To determine at which biaxial strain in the (001) plane the density of Zr2VWO8 (Cmmm) comes to 6.39 g/cm³ (within 0.01 g/cm³), we performed a series of r2SCAN calculations with the unnamed code. Runs can be carried out only at -1.5, -1, -0.5 and 0 %, with no intermediate settings.

The first run, at -1 %, gives 6.35 g/cm³. It is known that stretching a crystal usually lowers its density. As the value reached so far is too low, the search moves to the side this points to, where -1.5 % gives 6.39 g/cm³. With this result inside the tolerance, the search stops, having taken two runs in total.